# Selecting among crystals of space group I-4 by volume per atom

Here the aim is to find, among 15 crystals of space group I-4, one with a volume per atom of 25.72 Å³, within 0.70 Å³. The calculations use r2SCAN+D3(BJ) in the unnamed code and cover one candidate at a time. The table lists each candidate with its mean atomic mass, which is already known.

| candidate | mean atomic mass (u) |
|---|---|
| LiIn2AgS4 | 59.09 |
| Ba2SiGeN4 | 53.93 |
| Cu2ZnSnSe4 | 78.38 |
| InAgGeSe4 | 87.31 |
| Cd2SiGeN4 | 47.70 |
| Hf2SiGeO8 | 48.81 |
| Zn2SiGeSb4 | 89.81 |
| MgZnCd2Te4 | 103.11 |
| Zn2SiGeP4 | 44.42 |
| Sc2TaVO8 | 37.48 |
| HfGe5N8 | 46.69 |
| NbSbS4 | 57.15 |
| Ga2CuAgSe4 | 78.34 |
| AlGaIn2N4 | 47.80 |
| NbInS4 | 55.99 |

Among crystals of space group I-4, the mean atomic mass and the volume per atom mostly rise together. So a higher mean atomic mass points to a larger volume per atom. This guides the next choice.

The search starts with HfGe5N8. It gives 11.86 Å³. This falls short of the target. The next crystal, InAgGeSe4, has a higher mean atomic mass of 87.31 u. Its result is 25.98 Å³. This is the crystal that was looked for. The search ends here.